A search was made for the biaxial strain in the (010) plane that brought the volume per atom of MgHfSi2O7 (C2) to 11.634 Å³, within 0.030 Å³, using calculations with PBE in the unnamed plane-wave code. The calculations were restricted to -2.4, -1.2, 0, +1.2 and +2.4 %, and no other settings were available.

A first calculation was carried out at 0 % and gave 11.773 Å³. The current value was too high, and because stretching a crystal usually gives it more volume, the search turned to the side this implied. At -2.4 % the result was 11.470 Å³.

From a linear estimate based on the last two runs, the target was expected at about -1.1 %. The next run, at -1.2 %, gave 11.619 Å³. As this was within the tolerance, the search stopped at that point.